We look for a crystal with a degree of spin polarisation near the Fermi level of 75.74 %, within 3.00 %, among 8 crystals of space group P4/mmm that contain sulfur, calculating one candidate after another with r2SCAN in VASP. The crystal structures had already been relaxed with PBEsol before these calculations were made. For every candidate, the mean atomic mass is known in advance:

<table>
<tr><th>candidate</th><th>mean atomic mass (u)</th></tr>
<tr><td>CeWPb2S6</td><td>93.1</td></tr>
<tr><td>LaVSO2</td><td>50.8</td></tr>
<tr><td>BaTi2Sb2S</td><td>84.8</td></tr>
<tr><td>BaRu2Sb2S</td><td>102.5</td></tr>
<tr><td>Ca2CeWS6</td><td>59.6</td></tr>
<tr><td>Na5NiSN2</td><td>26.0</td></tr>
<tr><td>ZnCoPb2S4</td><td>83.4</td></tr>
<tr><td>Na5NiSO2</td><td>26.4</td></tr>
</table>

Earlier results for crystals of space group P4/mmm that contain sulfur show that those with a higher mean atomic mass mostly have a lower degree of spin polarisation near the Fermi level, which helps to guide the choice.

1. The search opens with LaVSO2, and the result is 84.15 %.
2. To bring the value down, the next choice has a higher mean atomic mass: Ca2CeWS6, at 59.6 u, giving 83.14 %.
3. Too high, so we turn to a higher mean atomic mass, choosing ZnCoPb2S4 (83.4 u), which gives 75.94 %.

With that result, the search has found its crystal, after three runs.